The film height of Bi4Te3Se3 (single layer) as a function of biaxial strain in its plane

For Bi4Te3Se3 (single layer), we want the biaxial strain in its plane at which its film height equals 7.40 Å within 0.01 Å. Runs with MACE-MPA-0 in MACE settle this. Only the settings 0, +0.75, +1.5 and +2.25 % were available for the calculations.

The first run, at +0.75 %, gives 7.33 Å. The value is below the target. With only one run we cannot tell which direction helps, so we try +2.25 % as well, which gives 7.19 Å. Going by a straight line through the last two runs, the target lies at about 0.00 %. So the next run is at 0 %, the nearest possible setting, which gives 7.40 Å. That is close enough to the target of 7.40 Å, and the search stops after three runs.